Among 10 crystals that contain arsenic, one with an effective electron mass of 0.78 mₑ, within 0.02 mₑ, is sought. Calculations with PBEsol in GPAW are run one candidate at a time. We start from known values of the band gap. Earlier calculations give them for all candidates, as listed below.

<table>
<tr><th>candidate</th><th>structure</th><th>band gap (eV)</th></tr>
<tr><td>K4BeAsP</td><td>R3m</td><td>1.0</td></tr>
<tr><td>CsSnAs</td><td>P6_3mc</td><td>0.4</td></tr>
<tr><td>Al2In3SbAs4</td><td>Cm</td><td>0.3</td></tr>
<tr><td>Al8SbAs3P4</td><td>R3m</td><td>0.7</td></tr>
<tr><td>AlGa4As5</td><td>Cm</td><td>0.7</td></tr>
<tr><td>K2Be2SbAs</td><td>P-6m2</td><td>0.5</td></tr>
<tr><td>Al4BAs5</td><td>Imm2</td><td>0.8</td></tr>
<tr><td>BaCdAsF</td><td>P4/nmm</td><td>0.9</td></tr>
<tr><td>AgAsF4</td><td>Pmn2_1</td><td>2.1</td></tr>
<tr><td>Cs4Si2AsP3</td><td>Cm</td><td>1.2</td></tr>
</table>

Among crystals that contain arsenic, a larger band gap mostly goes with a larger effective electron mass. This follows from earlier results and guides the search.

Al2In3SbAs4 is the first candidate. It gives 0.03 mₑ. This is under the target. Next is AgAsF4, with a larger band gap of 2.1 eV. The result is 0.78 mₑ. This matches the target of 0.78 mₑ. The search stops with this crystal.